The target is a shear modulus of 68.4 GPa, within 3.0 GPa, among 11 crystals that contain bismuth. Each candidate is calculated in turn with PET-OMat-S, using UPET 0.3.1.

The table lists the volume per atom for each candidate, known from earlier calculations.

```
candidate,structure,volume per atom (Å³)
YCd4BiO4,P4/mmm,19.144
Bi3Sb,Pm,35.588
Sn2Bi2Se5,Cm,30.530
BiVO4,P-4m2,11.354
Ca2BiBr,P-6m2,34.456
TiCoBi,half-Heusler,18.292
NaBiTe2,P3m1,42.013
Cd2Ge2BiAs2P,C2,27.675
TaNb3Ge4Bi2Sb2,I4mm,20.132
Cs2NaBiF6,Fm-3m,20.340
AlFe2BiO6,R3,11.440
```

Within crystals that contain bismuth, earlier results link a larger volume per atom to a lower shear modulus in most cases, which guides the choice of candidates.

For Ca2BiBr, the first candidate, the calculation gives 4.7 GPa.

The value is below the target. A candidate with a smaller volume per atom, AlFe2BiO6 at 11.440 Å³, gives 66.3 GPa.

This crystal matches the target of 68.4 GPa and is the one that was looked for. The search ends after two runs.